The maximum zone-centre phonon frequency without LO shift of 10 crystals of space group P3m1 is calculated one by one with PET-MAD-S 1.6+D3(BJ) (UPET) until one reaches 887.6 cm⁻¹ within 20.0 cm⁻¹.

Candidates with their bulk modulus, as calculated before:

```json
[
  {"candidate": "GeSnSe3S", "bulk modulus (GPa)": 39.40},
  {"candidate": "Zr4SeS7", "bulk modulus (GPa)": 39.09},
  {"candidate": "Zn2BrCl3", "bulk modulus (GPa)": 26.70},
  {"candidate": "TiSnS4", "bulk modulus (GPa)": 40.76},
  {"candidate": "Mg2Cd4TeS5", "bulk modulus (GPa)": 56.36},
  {"candidate": "Zn2NCl", "bulk modulus (GPa)": 58.80},
  {"candidate": "AlGa2InSe4", "bulk modulus (GPa)": 34.00},
  {"candidate": "Si3PbC4", "bulk modulus (GPa)": 175.85},
  {"candidate": "AlBPN", "bulk modulus (GPa)": 164.38},
  {"candidate": "Bi5SbTe6", "bulk modulus (GPa)": 30.52}
]
```

The choice of candidates relies on earlier results for crystals of space group P3m1, in which a higher bulk modulus has mostly come with a higher maximum zone-centre phonon frequency without LO shift.

Bi5SbTe6 first. Result 161.5 cm⁻¹. This is too low, so the next candidate has a higher bulk modulus: AlBPN, with 164.38 GPa. It gives 809.6 cm⁻¹. Below target, so higher bulk modulus next: Si3PbC4, bulk modulus 175.85 GPa, gives 879.7 cm⁻¹. This crystal fits. No further candidates checked.